# The strain along [0001] under uniaxial stress required for a chosen volume per atom in Te (P3_121)

Target: a volume per atom of 36.62 Å³ for Te (P3_121), give or take 0.02 Å³. The setting to find is the strain along [0001] under uniaxial stress. Calculations are done with HSE06 in the unnamed code. The available settings are -1, -0.5, 0, +0.5 and +1 %. There are no runs at any other setting.

At 0 %, the result is 36.53 Å³. +1 % next, since the result is too low and a single run shows no direction. It gives 36.35 Å³.

A linear estimate from the last two runs gives about -0.50 %. The closest available setting is -0.5 %, and it gives 36.62 Å³. That meets the target of 36.62 Å³ within the tolerance, which ends the search.